The task: among 8 point defects in crystals that contain niobium, find one whose change in volume per atom is 2.60 %, within 0.10 %. We run PBE in ABINIT 10.8.3 for one crystal at a time.

From earlier calculations, each candidate has a known distance to the site's neighbours. The table collects them.

| candidate | crystal structure | defect | mean distance to neighbours (Å) |
|---|---|---|---|
| TaNbC2 | P-6m2 | 25% O | 2.18 |
| K2TaNbO6 | Fm-3m | Hg-doped, cell of 30 atoms | 2.87 |
| Li2NbBiO6 | R-3 | Ti-doped, cell of 40 atoms | 1.98 |
| TaNb | P4/nmm | 25% Hf | 3.00 |
| NbC | I4/mmm | 25% S, +1.6% biaxial strain in the (001) plane | 2.49 |
| Nb2WMo | P2/m | 25% Sc | 2.84 |
| NbW4 | R-3m | 25% Ta | 2.79 |
| NbNiSi | half-Heusler | 25% Co | 2.44 |

We can lean on earlier results for point defects in crystals that contain niobium. In those, crystals with a larger distance to the site's neighbours mostly had a larger change in volume per atom. The choice follows this trend.

We start with NbNiSi with 25% Co. The result is -0.58 %. This is too low, so we go to a crystal with a larger distance to the site's neighbours. That is NbW4 with 25% Ta, with 2.79 Å. Its result is 0.09 %. That is too low. So next we pick a crystal with a larger distance to the site's neighbours: TaNb with 25% Hf, at 3.00 Å. It gives 2.60 %. It meets the target within the tolerance. We have found our crystal.